### Setting the ionisation energy of MoS2 (P6_3/mmc) by number of layers

The goal is the number of layers at which MoS2 (P6_3/mmc) has an ionisation energy of 5.89 eV, to within 0.04 eV. Each run uses PBE in PySCF 2.15.1. All crystal structures had been relaxed with PBE+D3(BJ) before these calculations. The available settings are 1, 2, 3 and 5 layers. No others can be computed.

We start at 2 layers and get 5.34 eV. The value is too low, and one point gives no direction. A second run at 5 layers gives 5.16 eV. That step made the result worse. Going the other way, to 1 layer, gives 5.86 eV. This is within the tolerance. The search ends.